We search 10 films that contain germanium for an electron affinity of 5.97 eV, with a tolerance of 0.08 eV, calculating one candidate at a time with LDA in Quantum ESPRESSO. The geometries come from an earlier relaxation with PBE. Earlier calculations have already provided the band gap for all the candidates, which are listed here.

```
candidate         crystal structure                    film  band gap (eV)
Sc2GeTe4(100)                 I-4m2                   5.9 Å           0.82
Ge15Sb2N18(0001)                  –  8 Å, Sb at the surface           0.71
Ga2SiGeO7(010)                   Cm                   8.1 Å           1.80
GeTe(11-20)                     R3m                  16.9 Å           0.63
Ge15As2N18(0001)                  –  8 Å, As at the surface           0.84
GeO2(0001)                   P3_221                   9.6 Å           3.33
Ge3N4(0001)                  P6_3/m                   6.2 Å           0.97
SiGeO4(010)                  P2_1/c                   8.7 Å           2.72
Si4Ge(100)                     C2/m        11.3 Å, H-capped           1.05
SiGe(0001)                     R-3m        19.4 Å, H-capped           0.70
```

Previous work on films that contain germanium shows that a larger band gap mostly comes with a larger electron affinity, which gives us a sensible order in which to try the candidates.

The first candidate is Ge3N4(0001), whose electron affinity comes out at 5.57 eV.

This is too low, so the next candidate should have a larger band gap: Ga2SiGeO7(010), with 1.80 eV. It gives 5.92 eV.

As this falls within the tolerance, the search ends with this crystal, after two runs in total.